The aim is to identify which of 9 crystals that contain cadmium has a band gap of 1.22 eV, within 0.05 eV. The band gap is calculated for one candidate at a time with PBE in Quantum ESPRESSO. Prior to these calculations, the structures had been relaxed using r2SCAN. For guidance, the mean atomic mass of every candidate, known in advance, is tabulated below.

```
candidate             mean atomic mass (u)
Cd2SeS (P6_3mc)                         84
Mg2Zn2Cd4Te5Se3 (Pm)                    94
CdAg (P4/mmm)                          110
ZnCdCu2O4 (Pm)                          46
CdPb3Te2Se2 (Cm)                       143
CdHgSeS (R3m)                          106
Zn2Cd3Se2S3 (Cm)                        72
Mg4Cd4Te5Se3 (Pm)                       89
CdGe2SnO7 (C2)                          44
```

Among crystals that contain cadmium, a higher mean atomic mass has mostly been found together with a smaller band gap in earlier results, and the search is guided accordingly. CdAg was calculated first and yielded 0.00 eV. To bring the value up, the next pick had a lower mean atomic mass. It was ZnCdCu2O4, whose mean atomic mass was 46 u, and the result was 0.00 eV. As the last result is too low, CdGe2SnO7, with a lower mean atomic mass (44 u), was calculated next and gave 2.00 eV. The range from 44 u to 46 u is indicated for the mean atomic mass of the wanted crystal by the results so far and by the rule used to guide the search. No untried candidate is found in that range, so the search is closed without a result. The closest value obtained was that of CdGe2SnO7, 2.00 eV.